## Crystals of two elements with a desired volume per atom

Among 11 crystals of two elements, we seek one with a volume per atom of 21.3 Å³ ± 0.5 Å³, computing candidates in turn with PBE using VASP. Each candidate's mean atomic mass is available beforehand:

| candidate | structure | mean atomic mass (u) |
|---|---|---|
| BeS | P4/mmm | 20.54 |
| AlCu6 | P6/mmm | 58.32 |
| BiSe3 | Fm-3m | 111.47 |
| NbCu | rock salt | 78.23 |
| HgGe3 | Cu3Au type | 104.62 |
| Hf3C4 | Cmmm | 83.36 |
| Ga2As5 | P-3m1 | 73.44 |
| AlCu5 | P-62m | 57.45 |
| GaMo | rock salt | 82.84 |
| AlO2 | cubic Laves | 19.66 |
| Cd4Se3 | P3m1 | 98.08 |

For crystals of two elements, earlier results link a higher mean atomic mass mostly to a larger volume per atom. This guides the selection. GaMo is tried first, with a volume per atom of 16.9 Å³. The result falls short of the target. Next is HgGe3, with a higher mean atomic mass of 104.62 u, which yields 21.1 Å³. This crystal meets the target of 21.3 Å³, ending the search after two runs.